Searching films with (11-20) faces that contain selenium for a chosen ionisation energy

The goal was to find, among 12 films with (11-20) faces that contain selenium, a crystal with an ionisation energy of 5.735 eV, give or take 0.050 eV. Candidates were calculated one by one with PBE in the unnamed plane-wave code.

Previous calculations supplied the starting point, namely the mean nearest-neighbour distance of each candidate, listed here.

| candidate | crystal structure | film | mean nearest-neighbour distance (Å) |
|---|---|---|---|
| Zn2Cd2Te3Se(11-20) | R3m | 8.9 Å | 2.6375 |
| NaLaSeO(11-20) | R3m | 6.0 Å | 2.4660 |
| MgHgTeSe(11-20) | R3m | 6.7 Å | 2.6540 |
| ErTlTeSe(11-20) | R3m | 4.3 Å | 2.8841 |
| SnPbSe2(11-20) | R-3m | 4.3 Å | 2.7929 |
| CdHgTeSe(11-20) | P3m1 | 4.5 Å | 2.6529 |
| CdPbSeS(11-20) | R3m | 4.2 Å | 2.5565 |
| Mg2Hg2SeS3(11-20) | R3m | 8.4 Å | 2.4620 |
| Zn2SeS(11-20) | P3m1 | 5.9 Å | 2.3442 |
| Cd5SeS4(11-20) | R3m | 4.2 Å | 2.4909 |
| CdSe(11-20) | NiAs type | 6.1 Å | 2.5633 |
| Cd3Hg2Se2S3(11-20) | R3m | 8.6 Å | 2.5365 |

Previous calculations on films with (11-20) faces that contain selenium had shown a tendency for the ionisation energy to be lower when the mean nearest-neighbour distance was larger. That tendency guided which candidate came next. The calculation for SnPbSe2(11-20), the first candidate, gave 4.685 eV. The result fell short, so a crystal with a smaller mean nearest-neighbour distance came next. Cd5SeS4(11-20), at 2.4909 Å, gave 5.955 eV. A straight line through the last two results put the target at a mean nearest-neighbour distance of about 2.5432 Å. Of the remaining candidates, Cd3Hg2Se2S3(11-20) came nearest, with 2.5365 Å, and it gave 5.697 eV. This crystal met the target, and the search ended there.